**Finding the biaxial strain in the (111) plane at which ZnS (zinc blende) reaches a wanted volume per atom**

At which biaxial strain in the (111) plane does the volume per atom of ZnS (zinc blende) reach 18.7 Å³, within 0.1 Å³? We answer this with PBEsol calculations in Quantum ESPRESSO 7.5. Runs can be performed at -2, -1, 0, +1 and +2 %, but not at any intermediate setting.

We start at -1 %, which gives 19.0 Å³. Because stretching a crystal usually gives it more volume, a value that is too high points toward -2 %. That run gives 18.7 Å³. The result falls within the tolerance, and no further runs are needed.